**A survey of crystals of space group C2/m that contain tin for a chosen bulk modulus**

Calculations with CP2K 2026.2 at the LDA level are applied to 11 crystals of space group C2/m that contain tin, one at a time, to find a crystal whose bulk modulus is 78.4 GPa within 3.0 GPa. As a starting point, the volume per atom of every candidate is available from earlier calculations, and these values are given in the following table.

| candidate | volume per atom (Å³) |
|---|---|
| SiSnPb | 26.08 |
| Sn7TeSe6 | 26.32 |
| Si3Sn | 22.37 |
| SnPb2TeS2 | 26.49 |
| TiSnSe2S2 | 21.42 |
| GeSn2Se4 | 24.75 |
| GeSn2Te2Se2 | 26.92 |
| Ni3Sn2Sb2 | 17.36 |
| GeSn2Te4 | 29.87 |
| SiSnC | 16.43 |
| Ge3SnTe4 | 26.74 |

Earlier results for crystals of space group C2/m that contain tin point to a common trend: where the volume per atom is larger, the bulk modulus is mostly lower. This relation guided the choice of candidates.

The first candidate is Sn7TeSe6, whose bulk modulus comes out as 57.3 GPa. Too low a result leads next to Si3Sn, whose volume per atom of 22.37 Å³ is smaller, and the calculation gives 80.4 GPa. This value matches the target of 78.4 GPa within the tolerance, so this crystal is the one sought.